This search looks for the pressure that gives V3Ag (Cu3Au type) a density of 7.74 g/cm³, with a tolerance of 0.02 g/cm³. All runs use r2SCAN in GPAW. The available settings are limited to 0, 2.5, 5 and 7.5 GPa.

A first calculation at 0 GPa yields 7.51 g/cm³. It is known that pressure raises the density. The value so far being too low, 5 GPa was chosen next and gave 7.71 g/cm³.

The last step went the right way but not far enough, so the next run is at 7.5 GPa. It gives 7.80 g/cm³. Settings 5 GPa and 7.5 GPa are next to each other and their results enclose the target of 7.74 g/cm³. Neither is close enough. The closer of the two is 5 GPa, at 7.71 g/cm³. On a straight line between them, the target lies near 5.8 GPa.